The question is which pressure brings the maximum zone-centre phonon frequency without LO shift of YAlIn2N4 (I4/mmm) to 579 cm⁻¹, within 1 cm⁻¹. Calculations with PBE in the unnamed code answer it. Runs are possible only at 0, 2, 4 and 8 GPa.

At 8 GPa, the first result is 606 cm⁻¹. The first setting lay at the edge of the range. The resulting value was too high. The search could only continue in one direction. It continued with 2 GPa. The value there is 585 cm⁻¹. A straight line through the last two runs reaches the target near 0.3 GPa. The nearest available setting is 0 GPa. It gives 578 cm⁻¹. This meets the target of 579 cm⁻¹ within the tolerance. The search stops after three runs.